## Target mean nearest-neighbour distance in crystals of space group P4/mmm

The mean nearest-neighbour distance of 14 crystals of space group P4/mmm is calculated one by one with PBE (VASP) until one reaches 2.826 Å within 0.030 Å.

Mean atomic mass is available for every candidate:

| candidate | mean atomic mass (u) |
|---|---|
| Ba2CaSbN | 90 |
| Al2Cu | 39 |
| TiMn2Co4Sb | 64 |
| V3Cd8Pd | 97 |
| Al4CoCu | 38 |
| Al5AuW2 | 87 |
| Ga2Fe | 65 |
| TiAl2PbO6 | 41 |
| ScMn2CuS4 | 43 |
| CaCdSn2 | 97 |
| NbGaSn2O6 | 50 |
| TaPb2SbO6 | 81 |
| Sr2VInO6 | 44 |
| AlCu2Mo | 63 |

Guide for the search: in earlier results for crystals of space group P4/mmm, mean nearest-neighbour distance mostly rises with mean atomic mass, a higher mean atomic mass going with a larger mean nearest-neighbour distance.

Began with Al4CoCu, which gives 2.467 Å. Below target, so higher mean atomic mass next: AlCu2Mo, mean atomic mass 63 u, gives 2.579 Å. To bring the result up, TaPb2SbO6 is calculated next, with a higher mean atomic mass of 81 u. It gives 2.219 Å. Away from the target with TaPb2SbO6, contrary to what mean atomic mass suggested. Continuing the search. To bring the result up, V3Cd8Pd is calculated next, with a higher mean atomic mass of 97 u. It gives 2.980 Å. Too high, so the search moves to a lower mean atomic mass. Al5AuW2, with 87 u, gives 2.751 Å. From the last two results, linearly, target at mean atomic mass ≈ 90 u. Ba2CaSbN comes closest with 90 u and gives 2.842 Å. That meets the target of 2.826 Å, so this crystal is the one looked for. Stopped after six runs.